For Al2Pt (antifluorite), the lattice parameter a should come to 5.9326 Å, within 0.0004 Å, and the task is to find the share of Pt replaced by Zn that does this. Calculations are made with MACE-MPA-0 in MACE. Runs are possible only at the following settings: 0, 6.25, 12.5 and 25 %.

The first run, at 12.5 %, gives 5.9384 Å.

The result lies above the target, and the direction is not yet known. A run at 6.25 % gives 5.9345 Å.

The value changed the right way but not enough, so I go on to 0 %, which gives 5.9327 Å.

The result is within the tolerance, so no further runs are needed. The search took three runs in total.